The ionisation energy of ZnTe (zinc blende) as a function of thickness of a film with (110) faces

The aim is the thickness of a film with (110) faces that brings the ionisation energy of ZnTe (zinc blende) to 5.120 eV within 0.004 eV. The calculations use PBEsol in the unnamed plane-wave code. Calculations are available only at 6.4, 10.7, 15 and 19.3 Å.

A first run at 15 Å returns 5.129 eV. The value is too high. One run cannot indicate the direction, so we add a second run at 19.3 Å, which gives 5.120 eV. With this, the search for 5.120 eV is complete after two runs.